Target: a lattice parameter c of 14.0656 Å for MgZnSn2O6 (R3), with a tolerance of 0.0040 Å. We vary the share of Sn replaced by Ge and calculate each case with PBE in VASP 6.6.1. Only 0, 25, 50, 75 and 100 % are possible settings for a run here.

Run one, at 25 %: 14.2157 Å. That is too high. One run does not tell us which way to go, so we try 75 % next and get 14.0635 Å. The search ends at 75 % with 14.0635 Å, after two runs. An interpolation between the runs puts the exact target, 14.0656 Å, near 74.3 %.